The aim is to find, among 12 crystals that contain aluminium, a crystal whose formation energy is -0.2191 eV/atom to within 0.0400 eV/atom. The formation energy was computed with r2SCAN in VASP, one candidate at a time.

Earlier calculations give the mean nearest-neighbour distance of every candidate. These values are collected in the table below.

| candidate | structure | mean nearest-neighbour distance (Å) |
|---|---|---|
| Al3Ga2InP6 | Pm | 2.373 |
| Sc2Al2InN5 | Immm | 2.122 |
| ZnAl2GeO6 | P4/mmm | 1.954 |
| AlIn2AsP2 | Cm | 2.448 |
| Al3SbAsP | Imm2 | 2.470 |
| TaAl3 | I4/mmm | 2.711 |
| LaAlO3 | cubic perovskite | 2.048 |
| Al2GaInN4 | Pm | 1.924 |
| Al5Ga3Sb8 | Cm | 2.665 |
| GaAlSb2 | C2/m | 2.825 |
| AlIn3SbAsP2 | Pm | 2.539 |
| AlSbAs2 | Pmn2_1 | 2.502 |

For crystals that contain aluminium, earlier results indicate that the formation energy is mostly higher where the mean nearest-neighbour distance is larger. The choice of candidates follows this trend.

We started with Al3Ga2InP6, which gives -0.5939 eV/atom. The result falls short of the target, which points to a crystal with a larger mean nearest-neighbour distance. For AlSbAs2, with 2.502 Å, the value is -0.2293 eV/atom. The search is complete: this is the crystal being looked for.